**Matching a required formation energy within crystals that contain aluminium**

Which of 12 crystals that contain aluminium has a formation energy of −0.9111 eV/atom, within 0.0900 eV/atom? The formation energy is calculated with r2SCAN in VASP, one candidate at a time. Values of the mean nearest-neighbour distance are available for all candidates from earlier calculations. They are set out in the following table.

```
candidate             mean nearest-neighbour distance (Å)
Al2Ge2O7 (C2/c)                                     1.741
LiAlSe2 (R3m)                                       2.357
AlNi (P2_13)                                        2.389
Al4Co3Rh (Im-3m)                                    2.485
Sc3Al3In5BN12 (P31m)                                1.930
Sc6Al3Ga2InN12 (P-1)                                2.137
ZnAlSbS (R3m)                                       2.423
AlTlSb2 (P-4m2)                                     2.743
Al4SbN3 (Cm)                                        1.969
TiAl2B6 (R-3m)                                      1.943
YAl2Cu3O6 (C2/m)                                    1.894
Ta2Al3 (I4/mmm)                                     2.822
```

Among crystals that contain aluminium, those with a larger mean nearest-neighbour distance have mostly been found to have a higher formation energy as well. The choice is guided accordingly.

The first candidate is Al4SbN3, and its formation energy comes out as −0.8075 eV/atom.

The value exceeds the target. Next, Sc3Al3In5BN12 is chosen for its smaller mean nearest-neighbour distance (1.930 Å), and −0.8865 eV/atom is obtained.

Sc3Al3In5BN12 meets the target with −0.8865 eV/atom, after two runs.